Setting the mean nearest-neighbour distance of BaFeCoAs2 (I-4m2) by way of the biaxial strain in the (001) plane

The question is at what biaxial strain in the (001) plane the mean nearest-neighbour distance of BaFeCoAs2 (I-4m2) equals 2.5575 Å, give or take 0.0020 Å. Each run is a PBE calculation in VASP 6.6.1. Keep in mind that runs are restricted to -2, -1, 0, +1 and +2 %.

Run one is at 0 % and yields 2.5406 Å.

So far the result is too low. We know that stretching a crystal usually moves its atoms apart. That points to +2 %, which gives 2.5582 Å.

So the setting is +2 %, giving 2.5582 Å against a target of 2.5575 Å. In total the search took two runs.